**Finding the share of Sb replaced by P that gives GaSb (zinc blende) a target Poisson's ratio**

We look for the share of Sb replaced by P at which GaSb (zinc blende) has a Poisson's ratio of 0.251, within 0.001, and run PET-MAD-S 1.6 calculations in UPET 0.3.1 to find it. A run is possible at 0, 25, 50, 75 and 100 %, and at no setting in between or beyond.

The first run, at 0 %, gives 0.253.

A value that is too high at the outermost setting leaves only one direction open. The search therefore tries 25 % next and obtains 0.251.

The target, 0.251, is reached within the tolerance, and the search stops.